# Picking out one of the crystals of space group C2/m that contain tungsten by its density of states near the Fermi level

The goal is a density of states near the Fermi level of 0.374 states/eV per atom, with a tolerance of 0.010 states/eV per atom, among 13 crystals of space group C2/m that contain tungsten. We work through them one by one with LDA calculations in VASP. Just so it's clear, the relaxation of the structures was done earlier, with PBE.

The table gives the mean atomic mass for each candidate, which we have already.

| candidate | mean atomic mass (u) |
|---|---|
| WP2 | 81.9 |
| NbW2Si6 | 69.9 |
| TaGa6W | 97.9 |
| TaWC | 125.6 |
| HfGa6W | 97.6 |
| HfW2Si6 | 79.4 |
| VW2Si6 | 65.2 |
| W3Mo2 | 148.7 |
| W2Mo3 | 131.1 |
| TiW2 | 138.5 |
| TiGa6W | 81.3 |
| TaW2Si6 | 79.7 |
| W2Mo | 154.5 |

Earlier results for crystals of space group C2/m that contain tungsten show that those with a higher mean atomic mass mostly have a higher density of states near the Fermi level. That gives us a way to choose the next candidate. Let's begin with VW2Si6. Its density of states near the Fermi level is 0.318 states/eV per atom. The value is below the target, so we move to NbW2Si6, with its higher mean atomic mass of 69.9 u. It gives 0.261 states/eV per atom. The rule of thumb doesn't hold for NbW2Si6: the result got further from the target, so other things matter besides the mean atomic mass. We're under the target, so the next candidate should have a higher mean atomic mass. TiGa6W has 81.3 u, and it comes out at 0.300 states/eV per atom. A linear estimate from the last two results points to a mean atomic mass of roughly 102.9 u. So we take TaGa6W, whose mean atomic mass is 97.9 u, and get 0.461 states/eV per atom. Using a straight line through the two latest results, we'd want a mean atomic mass of about 88.9 u. Among those left, WP2 is nearest at 81.9 u, and its result is 0.289 states/eV per atom. The linear estimate says a mean atomic mass of about 89.8 u. The best match left is HfGa6W, with 97.6 u, and it comes out at 0.379 states/eV per atom. This is close enough to the target of 0.374 states/eV per atom, so the search can stop with this crystal.